# Screening crystals that contain chlorine for a target band gap

Using CP2K 2026.2 with PBE, the workflow calculates the band gap of 10 crystals that contain chlorine one by one until it finds a value of 3.653 eV, within 0.200 eV.

The table below lists the formation energy of each candidate, as known from earlier calculations.

| candidate | structure | formation energy (eV/atom) |
|---|---|---|
| Pd2NCl | P4_2 | 0.353 |
| KCdCl3 | Pnma | −1.500 |
| Li2HClO | Pnma | −1.688 |
| CsLaCl4 | R-3m | −2.349 |
| CsZrCl3 | P6_3/mmc | −1.761 |
| K4Br3Cl | Pm-3m | −1.874 |
| CsNaCl2 | R-3m | −1.891 |
| Na6IClO2 | P4/mmm | −1.385 |
| Cd2AsCl | P3m1 | −0.442 |
| PtPbCl6 | R-3m | −0.760 |

Earlier results for crystals that contain chlorine indicate that a higher formation energy mostly goes with a smaller band gap, and the workflow uses this to choose among the candidates.

1. The search starts with K4Br3Cl, and the calculation gives 4.420 eV.
2. With the last result too high, KCdCl3 is chosen next for its higher formation energy of −1.500 eV/atom. Its calculation gives 3.551 eV.

This crystal is therefore the one the search was looking for, and the search ends after two runs.